This search uses PET-MAD-S 1.6+D3(BJ) in UPET 0.3.1 to calculate the Young's modulus of 11 crystals that contain aluminium, one at a time, until one comes to 75 GPa within 10 GPa. For every candidate, earlier calculations provide the formation energy, listed below.

| candidate | formation energy (eV/atom) |
|---|---|
| Sc5Al3N8 (Cmm2) | -1.946 |
| Al2CS (P3m1) | -0.627 |
| AlSb (wurtzite) | -0.216 |
| Al2TeSe (R3m) | -0.587 |
| YSc3Al4N8 (R-3m) | -1.780 |
| Al6Sb2As3P (Pmm2) | -0.460 |
| AlGaInSb3 (P3m1) | -0.198 |
| Al2PN (R3m) | -0.827 |
| Al8Se7S (P3m1) | -0.837 |
| Al5SbAs3P (Imm2) | -0.516 |
| Sc3Al4InN8 (R-3m) | -1.572 |

Among crystals that contain aluminium, a higher formation energy has mostly gone with a lower Young's modulus in earlier results. That is used here to pick candidates. The search opens with Al2PN, and the result is 172 GPa. That is too high, so a crystal with a higher formation energy is next: Al6Sb2As3P, whose formation energy is -0.460 eV/atom. It gives 94 GPa. The result is above the target. Moving to a higher formation energy, we try AlSb (-0.216 eV/atom), which gives 69 GPa. This crystal fits the target, and the search ends here.